Among 10 crystals with the rock-salt structure, a crystal with a mean nearest-neighbour distance of 2.818 Å (tolerance 0.030 Å) was sought. Each candidate was calculated in turn with PBEsol+SOC in VASP 6.6.1.

For all candidates, the mean atomic mass was available beforehand, as listed below.

```
candidate  mean atomic mass (u)
SnTe                      123.2
HfC                        95.3
HfN                        96.2
CdTe                      120.0
GeTe                      100.1
GaTe                       98.7
RbF                        52.2
PbSe                      143.1
InTe                      121.2
ZnTe                       96.5
```

The choice was guided by earlier results for crystals with the rock-salt structure, among which a higher mean atomic mass mostly went with a larger mean nearest-neighbour distance. A first calculation for HfN returned 2.246 Å. With the result too low, the search moved to a higher mean atomic mass: PbSe (143.1 u), which gave 3.042 Å. Drawing a straight line through the last two points gave a mean atomic mass of about 129.9 u. SnTe, with 123.2 u, was nearest among those left and yielded 3.145 Å. With SnTe, the value moved away from the target even though the mean atomic mass suggested otherwise. The search continued with this in mind. Since the value exceeded the target, GaTe was chosen for its lower mean atomic mass of 98.7 u. The result was 2.905 Å. With the result too high, the search moved to a lower mean atomic mass: ZnTe (96.5 u), which gave 2.832 Å. This crystal fulfilled the target, 2.818 Å, and the search ended after five runs.